We want the strain along [001] under uniaxial stress at which the minimum direct gap of WSe3 (P4/mbm) reaches 0.81 eV, within 0.01 eV, and we find it with r2SCAN+D3(BJ) calculations in GPAW. The settings we can actually compute are -3, -2, -1 and 0 %, and that is the full list.

The first run, at 0 %, gives 0.85 eV. Starting at an end of the range, we get a value that is too high. That leaves one direction to search in. -1 % comes next and gives 0.81 eV. With 0.81 eV at -1 %, we meet the target of 0.81 eV and stop.